In this part I wanted to find out at which biaxial strain in the (0001) plane the electronic permittivity of SiC (P6_3mc) reaches 7.03, within 0.01. To answer this I ran calculations with PBE in VASP 6.6.1. The settings available to me were -3, -1.5, 0, +1.5 and +3 %, and no others.

The first calculation was at 0 %, and the result was 7.13. The first result was too high. To see which direction would bring it down, I also calculated at +1.5 % and got 7.20.

Using the last two runs for a linear estimate, I expected the target at roughly −2.1 %. At −1.5 %, the closest setting I had, the result was 7.07. I drew a straight line through my last two results, which crosses the target near −2.4 %. The nearest setting available was −3 %, giving 7.04. Because this result is within the tolerance of the target, I did not need any further runs.

I have collected every run in the following table, keeping the order in which they were done.

| strain (%) | electronic relative permittivity |
|---|---|
| 0 | 7.13 |
| 1.5 | 7.20 |
| −1.5 | 7.07 |
| −3 | 7.04 |